The task: find the strain along [11-20] under uniaxial stress at which Li2ZrN2 (P-3m1) has a volume per atom of 9.97 Å³, give or take 0.01 Å³. Calculations with PBEsol, run in Quantum ESPRESSO, will answer it. In this tutorial, the only settings we can run are -1, 0, +1 and +2 %.

To begin, a run at -1 % yields 9.91 Å³.

So far the value is too low. Since stretching a crystal usually gives it more volume, the next setting should lie on the side this points to, so we try +1 %. It gives 10.03 Å³.

A straight line through the last two runs reaches the target at about 0.0 %. The nearest available setting is 0 %, which gives 9.97 Å³.

Since this lies within the tolerance, no further runs are needed.